PBE calculations in VASP are used to find at which biaxial strain in the (001) plane the mean nearest-neighbour distance of SbTe4 (P4/mcc) equals 2.9422 Å, within 0.0010 Å. The accessible settings are limited to -2.25, -1.5, -0.75 and 0 %, and no intermediate values can be run.

Starting at 0 %, the result is 2.9327 Å. With the first run at the end of the available range and its result too low, all remaining candidates lie on one side. -1.5 % is tried next and gives 2.9503 Å.

Next, a linear estimate through the last two runs gives about -0.81 %, so the run is made at -0.75 %, the nearest available. It gives 2.9427 Å. This meets the target of 2.9422 Å within the tolerance, and no further runs are needed after three runs.